Calculations with MACE-MPA-0 in MACE are used to find the share of Zn replaced by Mg at which the density of Zn5CdO6 (R3) comes to 3.737 g/cm³, within 0.090 g/cm³. The available runs cover 0, 20, 60, 80 and 100 % and nothing in between.

The search opens at 20 %, where the result is 5.250 g/cm³.

The value is above the target. One point gives no direction, so we try 60 % next and get 4.417 g/cm³.

A straight line through the last two runs reaches the target at about 93 %. The nearest available setting is 100 %, which gives 3.564 g/cm³.

Between 60 % and 100 % the value should pass the target, so 80 % is the next choice. The result is 3.994 g/cm³.

The result for 80 % and the result for 100 % lie on either side of 3.737 g/cm³, and these two settings are neighbours, so nothing in between is available. Neither value is within the tolerance. The closest is 3.564 g/cm³, obtained with 100 %, and a straight line between the two results reaches the target at about 92 %.